**Search among crystals that contain magnesium for a given minimum direct gap**

The task is to find, among 12 crystals that contain magnesium, one with a minimum direct gap of 2.16 eV within 0.08 eV. Candidates are calculated one by one with LAK in VASP 6.6.1. The table lists the known mean atomic mass of every candidate.

| candidate | structure | mean atomic mass (u) |
|---|---|---|
| MgZnSe2 | P3m1 | 61.91 |
| MgCdTe2 | P-4m2 | 97.98 |
| MgSiO3 | Cmcm | 20.08 |
| MgCdSe2 | P-4m2 | 73.66 |
| LiMgN | half-Heusler | 15.08 |
| Mg2ZnTe3 | I-4m2 | 82.80 |
| MgZnTe2 | P-4m2 | 86.22 |
| MgTi2O5 | Cmcm | 25.00 |
| Mg4SiSnO8 | F-43m | 26.57 |
| MgCdS2 | P-4m2 | 50.21 |
| Mg3Te2Se | Imm2 | 67.85 |
| MgZn3Se4 | Pmm2 | 67.04 |

Among crystals that contain magnesium, a higher mean atomic mass has mostly gone with a smaller minimum direct gap in earlier results, and the search uses this as a guide.

For the first candidate, MgCdS2, the minimum direct gap comes out as 2.88 eV.

Too high, so the search moves to a higher mean atomic mass. The choice is Mg3Te2Se, with 67.85 u, which gives 3.00 eV.

For Mg3Te2Se, the result moved the wrong way. The mean atomic mass is therefore not the only guide. To lower the result, a crystal with a higher mean atomic mass is taken: MgZnTe2 (86.22 u). Its result is 2.18 eV.

This is the crystal that was looked for, and the search stops here.